**Lattice parameter a screening across crystals of the NiAs type**

Question: which of 12 crystals of the NiAs type has a lattice parameter a of 4.516 Å, within 0.040 Å? Lattice parameter a was calculated one candidate at a time with PBE in VASP.

The mean atomic mass of each candidate is already known:

```
candidate  mean atomic mass (u)
NbCu                      78.23
LaBi                     173.94
RuGe                      86.85
FeTe                      91.72
AlAs                      50.95
AgTe                     117.73
RhSn                     110.81
VS                        41.50
CuSe                      71.26
SnSe                      98.84
TiP                       39.42
MoSb                     108.86
```

Earlier results for crystals of the NiAs type show that those with a higher mean atomic mass mostly have a larger lattice parameter a. That guides the choice here. First candidate: MoSb, with a lattice parameter a of 4.362 Å. Below target, so the next candidate has a higher mean atomic mass: AgTe at 117.73 u. It gives 4.490 Å. That is close enough to 4.516 Å to be within the tolerance, so this crystal is the one sought.